## Selecting from films with (11-20) faces that contain carbon by work function

The question is this. Which of 12 films with (11-20) faces that contain carbon has a work function of 4.41 eV, within 0.08 eV? The work function is calculated for one candidate at a time, with PBE in GPAW. Earlier calculations give the mean nearest-neighbour distance for every candidate. The following table lists them.

| candidate | crystal structure | film | mean nearest-neighbour distance (Å) |
|---|---|---|---|
| SiSnC2(11-20) | P3m1 | 5.0 Å | 1.919 |
| TiNbAlC(11-20) | P-6m2 | 4.6 Å | 2.238 |
| HfMoC(11-20) | P3m1 | 6.3 Å | 2.096 |
| NbVC(11-20) | P3m1 | 6.1 Å | 2.022 |
| ScTaC2(11-20) | R-3m | 6.4 Å | 2.105 |
| LuYC(11-20) | – | 7 Å, Lu at the surface | 2.271 |
| Si2GeC(11-20) | R3m | 6.9 Å | 2.014 |
| SiC(11-20) | R-3m | 7.7 Å | 1.692 |
| Y2C(11-20) | R-3m | 9.0 Å | 2.341 |
| TaNbC2(11-20) | R-3m | 6.3 Å | 2.133 |
| Al2CS(11-20) | R-3m | 8.0 Å | 2.113 |
| GeC(11-20) | R-3m | 8.1 Å | 1.732 |

For films with (11-20) faces that contain carbon, earlier results indicate that the mean nearest-neighbour distance and the work function tend to move in opposite directions. This informs which candidate to try.

The starting candidate is NbVC(11-20). The value obtained is 3.39 eV. Too low. We move to a smaller mean nearest-neighbour distance and select GeC(11-20), with 1.732 Å. There the value is 4.53 eV. This is too high. The next candidate should have a larger mean nearest-neighbour distance. We take SiSnC2(11-20), with a mean nearest-neighbour distance of 1.919 Å. It gives 4.81 eV. The result for SiSnC2(11-20) moved away from the target, against the rule of thumb. The mean nearest-neighbour distance is not all that counts. The search continues. As the value is too high, the search moved to a larger mean nearest-neighbour distance, taking Si2GeC(11-20) (2.014 Å). The outcome was 4.46 eV. This crystal meets the requirement, and the search ends.